We want the shear strain between [1-100] and [0001] at which Pb2SeS (R-3m) has a maximum zone-centre phonon frequency without LO shift of 183.1 cm⁻¹, give or take 0.4 cm⁻¹. To find it we run PBE calculations with VASP. What we have to work with is a fixed set of settings, namely 0, +1.5, +3 and +4.5 %.

Our opening run at 0 % yields 181.9 cm⁻¹.

An extreme setting was tried first, and its value is too low. The search therefore moves to the remaining side, starting with +3 %, which yields 186.1 cm⁻¹.

From the last two runs, a straight line suggests about +0.9 %. So +1.5 % is next, being the nearest we have, and it comes out at 182.9 cm⁻¹.

This lands close enough to 183.1 cm⁻¹, so we are done after three runs.